# Finding the biaxial strain in the (001) plane that gives AlSb (zinc blende) a chosen volume per atom

In this search, the setting that changes is the biaxial strain in the (001) plane, and the goal is a volume per atom of 28.46 Å³ for AlSb (zinc blende), within 0.04 Å³. All runs use PBEsol+D3(BJ)-ATM in the unnamed plane-wave code. It helps to keep in mind that the calculations cover just -0.8, 0, +0.8 and +1.6 %, and nothing beyond these settings.

A first calculation at 0 % yields 28.37 Å³. The value so far is too low. Since stretching a crystal usually gives it more volume, the next setting to try is +0.8 %, on the side this points to. It gives 28.58 Å³. Two adjacent settings, 0 % and +0.8 %, produce results on opposite sides of 28.46 Å³, but both are too far from it to count. The search therefore finds no suitable setting. The closest result belongs to 0 %, at 28.37 Å³, and linear interpolation between the two puts the target near +0.34 %.